The question is which of 8 crystals of space group P-31c has a formation energy of -2.5944 eV/atom, within 0.0200 eV/atom. The formation energy is calculated for one candidate at a time with PBE in VASP 6.6.1.

Earlier calculations give the mean nearest-neighbour distance of each candidate. The table lists these values.

| candidate | mean nearest-neighbour distance (Å) |
|---|---|
| BaLiGaF6 | 2.0263 |
| CaLiInF6 | 2.1052 |
| LiMgAlF6 | 1.8755 |
| SrLiAlF6 | 1.9273 |
| CaLiAlF6 | 1.9073 |
| CaLiGaF6 | 1.9830 |
| K2TaNbO6 | 2.1379 |
| LiZnAlF6 | 1.8815 |

For crystals of space group P-31c, the mean nearest-neighbour distance and the formation energy tend to rise together. A larger mean nearest-neighbour distance usually means a higher formation energy. The search uses this pattern.

First, LiMgAlF6 is calculated. It gives -3.4238 eV/atom. A result that is too low calls for a larger mean nearest-neighbour distance. The candidate K2TaNbO6 has 2.1379 Å. It yields -2.5969 eV/atom. The result for K2TaNbO6 is -2.5969 eV/atom. This satisfies the target. In total, two runs were needed.